The pressure at which Ta2Pb2O7 (Fd-3m) reaches a chosen density

The question was at which pressure the density of Ta2Pb2O7 (Fd-3m) comes to 9.36 g/cm³, within 0.03 g/cm³. I answered it by calculations with PBE in Quantum ESPRESSO. As it stands, we can compute results at 0, 3, 6 and 12 GPa and at no other settings.

The starting point was 3 GPa, where the result was 9.51 g/cm³.

It is known that pressure raises the density. As the value was too high, the next run used 0 GPa, and the result was 9.34 g/cm³.

With this result the target is met within the tolerance, after two runs.

An interpolation between the runs puts the setting for exactly 9.36 g/cm³ at about 0.35 GPa.